Finding the pressure that gives BaSn2PbO6 (P4/mmm) a target density

You vary the pressure for BaSn2PbO6 (P4/mmm) until its density comes to 8.395 g/cm³ within 0.030 g/cm³. The calculations run in VASP with PBEsol. Only the settings 0, 5, 10 and 15 GPa are available for runs.

You start at 0 GPa and obtain 8.136 g/cm³. So far the result is too low. We know that pressure raises the density. This tells us which side to search, and the next run uses 10 GPa, which gives 8.604 g/cm³. The last two runs, joined by a straight line, suggest about 5.5 GPa. The closest available choice is 5 GPa, and it yields 8.382 g/cm³. The value is within the tolerance, and the search ends after three runs.